This workflow searches 10 crystals of two elements for a density of 11.573 g/cm³, accepting results within 0.300 g/cm³. Each candidate is calculated in turn with r2SCAN in GPAW. For all candidates, the mean atomic mass is available in advance:

\begin{tabular}{lr}
\hline
candidate & mean atomic mass (u) \\
\hline
TiMo7 (P2/m) & 90 \\
CdCu (CsCl type) & 88 \\
Zr2Cd (I4/mmm) & 98 \\
ZrS2 (P2\_1/c) & 52 \\
YP (CsCl type) & 60 \\
SnO2 (P6\_422) & 50 \\
Ta3Nb5 (Pmmm) & 126 \\
LiAs (P4/mmm) & 41 \\
Ru3Mo (P3m1) & 100 \\
LiBi (R-3m) & 108 \\
\hline
\end{tabular}

Earlier results for crystals of two elements show that those with a higher mean atomic mass mostly have a higher density, and this guides the choice of the next candidate.

The calculation for LiBi, the first candidate, yields a density of 7.405 g/cm³.

As the value falls short of the target, a crystal with a higher mean atomic mass is chosen next. This is Ta3Nb5, at 126 u, and the result is 11.575 g/cm³.

The value is close enough to 11.573 g/cm³, so this is the crystal required.